The aim is to find, among 9 crystals that contain gallium, a crystal with a band gap of 5.70 eV, allowing 0.10 eV. Calculations with r2SCAN0 in VASP 6.6.1 are done for one candidate after another. The crystal structures entering these calculations had been relaxed with PBEsol in a prior step. The table below lists the mean atomic mass of each candidate, which is already known.

```json
[
  {"candidate": "ScGaO3 (R32)", "mean atomic mass (u)": 32.5},
  {"candidate": "Y2ScGaN4 (P4mm)", "mean atomic mass (u)": 43.6},
  {"candidate": "Sc2GaInO6 (P-6m2)", "mean atomic mass (u)": 37.0},
  {"candidate": "ScGa2InO6 (R3)", "mean atomic mass (u)": 39.5},
  {"candidate": "GaIn3Cu4O8 (P2/m)", "mean atomic mass (u)": 49.8},
  {"candidate": "GaInO3 (R-3)", "mean atomic mass (u)": 46.5},
  {"candidate": "GaAl3N4 (P-43m)", "mean atomic mass (u)": 25.8},
  {"candidate": "Ga6AsP5 (Cm)", "mean atomic mass (u)": 54.0},
  {"candidate": "GaInSbAs (P2)", "mean atomic mass (u)": 95.3}
]
```

Earlier results for crystals that contain gallium show that those with a higher mean atomic mass mostly have a smaller band gap. This trend guides the choice among the candidates. The first candidate is GaInSbAs, and its band gap comes out as 0.93 eV. That falls short of the target, which points to a lower mean atomic mass. The next candidate is GaInO3 (46.5 u), and it yields 4.59 eV. A linear estimate from the last two results suggests a mean atomic mass near 31.7 u. The closest remaining candidate is ScGaO3, with 32.5 u, which yields 6.91 eV. A straight line through the last two results puts the target at a mean atomic mass of about 39.8 u. Among the remaining candidates, ScGa2InO6 comes nearest, at 39.5 u, and it gives 5.72 eV. This crystal is therefore the one being looked for, and the search stops.